# Finding the biaxial strain in the (0001) plane that gives SiC (P3m1) a chosen volume per atom

Using VASP with PBEsol, we search for the biaxial strain in the (0001) plane giving SiC (P3m1) a volume per atom of 10.264 Å³, within 0.040 Å³. Runs can only be done at -2.4, -1.2, 0, +1.2 and +2.4 %.

At 0 %, the first result is 10.351 Å³.

The value so far is too high. Since stretching a crystal usually gives it more volume, the next run uses -1.2 %, which gives 10.130 Å³.

Since 10.264 Å³ falls between the results for the neighbouring settings -1.2 % and 0 %, and neither is within the tolerance, the search stops here. The nearer result is that of 0 %, 10.351 Å³. A straight line between the two reaches the target at roughly -0.5 %.